The 9 crystals of space group Fm-3m considered here are calculated one at a time with LDA in FLEUR, until one gives an effective electron mass of 0.374 mₑ within 0.010 mₑ. The calculations start from structures relaxed beforehand with PBEsol. For each candidate, the band gap has already been calculated. The values are as follows.

| candidate | band gap (eV) |
|---|---|
| Li3Sb | 0.7 |
| NaTi2BiO6 | 1.5 |
| Ba2AlSbO6 | 1.5 |
| LaNbPb2O6 | 1.5 |
| Cs2AlAgF6 | 3.2 |
| K2TeCl6 | 2.3 |
| Na3Sb | 0.4 |
| Cs2MgZnF6 | 5.3 |
| Ba2TiPbO6 | 1.6 |

Within crystals of space group Fm-3m, earlier work shows that a larger effective electron mass is mostly found together with a larger band gap, and candidates are chosen accordingly.

Starting with K2TeCl6, one obtains 0.496 mₑ. The value lies above the target, so Li3Sb, whose band gap of 0.7 eV is smaller, is calculated next, giving 0.370 mₑ. This crystal meets the target within the tolerance and is the one sought, found after two runs.